## Finding the biaxial strain in the (0001) plane that gives ZrHf2Se3S3 (P3m1) a chosen density

At which biaxial strain in the (0001) plane does the density of ZrHf2Se3S3 (P3m1) come to 6.28 g/cm³, within 0.01 g/cm³? Calculations with rev-vdW-DF2 in VASP answer this. Runs are available only at the following settings: -1.5, -0.75, 0, +0.75 and +1.5 %.

The search starts at +1.5 %, which gives 6.00 g/cm³. The value so far is too low. Since stretching a crystal usually lowers its density, the next setting to try is 0 %, and it gives 6.13 g/cm³. A linear estimate based on the last two runs suggests −1.73 %. Since −1.5 % is the nearest setting available, that is where the next run goes. It gives 6.28 g/cm³. That is within the tolerance of the target, so the search ends after three runs in total.